At which pressure does the band gap of LiZnF3 (Cmcm) come to 7.932 eV, within 0.030 eV? This is determined with PBE0@PBE in GPAW 26.7.0. All crystal structures were relaxed beforehand with PBE. Calculations are available only at 0, 4, 8 and 16 GPa.

The first run, at 0 GPa, gives 7.620 eV.

The value from the first run, made at an extreme setting, is below the target. The search therefore moves to the settings on one side, starting with 4 GPa, which gives 7.807 eV.

From a straight line through the last two results, the target lies at about 6.7 GPa. We run at 8 GPa, the nearest setting available, and obtain 7.935 eV.

This lies within tolerance, so the search stops after three runs.